Goal: find the biaxial strain in the (0001) plane that gives ScZnGaO4 (R3m) a volume per atom of 11.355 Å³, to within 0.010 Å³. Each run is an r2SCAN calculation in the unnamed code. The search is limited to -0.75, 0, +0.75 and +1.5 %. Runs at other settings are not possible.

At 0 %, the first run gives 11.261 Å³. Because stretching a crystal usually gives it more volume, a result that is too low calls for a move toward +0.75 %. That run gives 11.351 Å³. This is within the tolerance, so the search ends.